## How the share of Ge replaced by Si was adjusted to set the lattice parameter c of Ge3Sn (P3m1)

We searched for the share of Ge replaced by Si at which Ge3Sn (P3m1) had a lattice parameter c of 6.69 Å, allowing a deviation of 0.01 Å. All runs used PBEsol in GPAW 26.7.0. We could only run calculations at 0, 33.3, 55.6, 88.9 and 100 %, so we limited the search to these settings.

We started at 100 % and got 6.67 Å.

We had started at one end of the range, and the result there was already too low. Because no setting lay further out on that side, the search could only continue in the other direction. The next run used 88.9 % and returned 6.69 Å. This was within the tolerance, so the search stopped here.